The question is which of 13 crystals of space group I4/mmm has an elastic constant C44 within 5.0 GPa of 40.2 GPa. PET-OMat-S calculations in UPET are done for one candidate at a time. The table below lists the mean nearest-neighbour distance of each candidate, taken from earlier calculations.

<table>
<tr><th>candidate</th><th>mean nearest-neighbour distance (Å)</th></tr>
<tr><td>NiIr2Si6</td><td>2.42</td></tr>
<tr><td>Fe2CoPt5</td><td>2.72</td></tr>
<tr><td>NiMo2</td><td>2.66</td></tr>
<tr><td>Zr4CN3</td><td>2.30</td></tr>
<tr><td>Nb4Sn3</td><td>2.94</td></tr>
<tr><td>ZrAl3</td><td>2.84</td></tr>
<tr><td>W2MoSi6</td><td>2.61</td></tr>
<tr><td>YScPb</td><td>3.14</td></tr>
<tr><td>Nb5W2</td><td>2.82</td></tr>
<tr><td>Hg5Te4S</td><td>2.89</td></tr>
<tr><td>GdV2Ge2</td><td>2.64</td></tr>
<tr><td>LaMn4Ga8</td><td>2.67</td></tr>
<tr><td>YScGe</td><td>2.96</td></tr>
</table>

For crystals of space group I4/mmm, earlier results indicate that the elastic constant C44 is mostly lower when the mean nearest-neighbour distance is larger. This rule guided the next choice.

1. The first calculation is for Nb4Sn3 and gives 59.0 GPa.
2. The result is too high, so a crystal with a larger mean nearest-neighbour distance is chosen next: YScGe, with 2.96 Å. It gives 41.4 GPa.

The result matches the target of 40.2 GPa, so this is the crystal sought. The search took two runs.